# Finding the share of In replaced by Ga that gives In4Te2SeS (single layer) a chosen in-plane Young's modulus

For In4Te2SeS (single layer), the in-plane Young's modulus should reach 47.1 N/m, within 1.0 N/m. The share of In replaced by Ga needed is found with PET-OMAD-S in UPET 0.3.1. The choice is limited to 0, 25, 50, 75 and 100 %, since runs are possible only there.

Starting at 0 %, the value is 40.8 N/m. Too low at the end of the range: the first run leaves only one side to search. Running 50 % next gives 50.5 N/m.

A linear estimate from the last two runs puts the target near 32 %. The closest available setting is 25 %, which gives 45.2 N/m. Between 25 % and 50 % no further setting exists, although the target of 47.1 N/m falls between their results. Neither is close enough. 25 % comes closest, at 45.2 N/m, and a straight line through both results reaches the target at roughly 34 %.